Dependence of the volume per atom of TiNbN2 (P4/mmm) on the strain along [001] under uniaxial stress

The aim is to find the strain along [001] under uniaxial stress at which the volume per atom of TiNbN2 (P4/mmm) reaches 9.971 Å³, within 0.005 Å³. Calculations with PBEsol in GPAW are used to answer this. Calculations are available only at the settings -0.5, 0, +0.5 and +1 %.

The first run, at 0 %, gives 9.934 Å³. The value so far is too low. Since stretching a crystal usually gives it more volume, the next run used +0.5 %, which gave 9.970 Å³. The run at +0.5 % gives 9.970 Å³, which is close enough to 9.971 Å³. The search ends after two runs.